Out of 12 films that contain sulfur, we want the one with an electron affinity of 4.8 eV within 0.1 eV. The electron affinity comes from HSE06 calculations in VASP, done candidate by candidate. The atomic positions and cell shapes used here were obtained earlier with r2SCAN.

The following table collects the band gap of the candidates from earlier calculations.

| candidate | crystal structure | film | band gap (eV) |
|---|---|---|---|
| MgZn2CdS4(010) | Cm | 5.9 Å | 3.656 |
| Zn5TeS4(100) | I-4m2 | 7.8 Å | 2.413 |
| ZnHgS2(10-10) | P6_3mc | 6.8 Å | 1.936 |
| CdS(10-10) | wurtzite | 10.7 Å | 2.456 |
| CdPb4Te4S(11-20) | R3m | 4.4 Å | 1.857 |
| PtS(101) | P4_2/mmc | 15.1 Å | 1.385 |
| ZnCu2GeSe2S2(110) | Pmn2_1 | 10.0 Å | 2.112 |
| HgS(110) | zinc blende | 4.2 Å | 2.075 |
| InCdSbS(11-20) | R3m | 6.6 Å | 1.760 |
| GaInTeS2(010) | Imm2 | 15.0 Å | 2.704 |
| Cd3SeS2(010) | Imm2 | 12.6 Å | 2.228 |
| Zn2BeSe2S(11-20) | P3m1 | 7.6 Å | 3.587 |

A useful guide for films that contain sulfur: in earlier results, a larger band gap mostly came with a smaller electron affinity. We choose candidates with this in mind.

For Zn5TeS4(100), the first candidate, the electron affinity is 3.2 eV.

That is too low, so next we take a crystal with a smaller band gap: PtS(101), whose band gap is 1.385 eV. It gives 4.8 eV.

That is within the tolerance, so this is the crystal we were looking for.